Selection of a crystal by formation energy among crystals that contain iron

Which of 8 crystals that contain iron has a formation energy of -1.67 eV/atom within 0.06 eV/atom? Candidates are calculated one after the other with PBEsol in VASP.

Values of mean nearest-neighbour distance for each candidate, from earlier calculations, are listed below.

| candidate | structure | mean nearest-neighbour distance (Å) |
|---|---|---|
| FeCuRh4S8 | F-43m | 2.27 |
| NbFeO4 | I-4m2 | 1.96 |
| BaFe2PbO6 | P4/mmm | 2.08 |
| Al6FeMo | C2/m | 2.64 |
| MnFe3NiPd | Pm | 2.41 |
| FeCo8S8 | Fm-3m | 2.12 |
| FeNiB | Ima2 | 2.11 |
| FeNiB2 | I-4m2 | 1.94 |

In earlier results for crystals that contain iron, mean nearest-neighbour distance and formation energy mostly increase together. Candidates are chosen accordingly.

The search starts with FeCo8S8, which gives -0.61 eV/atom. Above target. Next is NbFeO4, with a smaller mean nearest-neighbour distance (1.96 Å). Result: -2.13 eV/atom. Too low. Moving to a larger mean nearest-neighbour distance, the next run is FeNiB (mean nearest-neighbour distance 2.11 Å), with a result of -0.30 eV/atom. Too high. Moving to a smaller mean nearest-neighbour distance, the next run is BaFe2PbO6 (mean nearest-neighbour distance 2.08 Å), with a result of -1.63 eV/atom. With this result the target of -1.67 eV/atom is met. This is the crystal sought.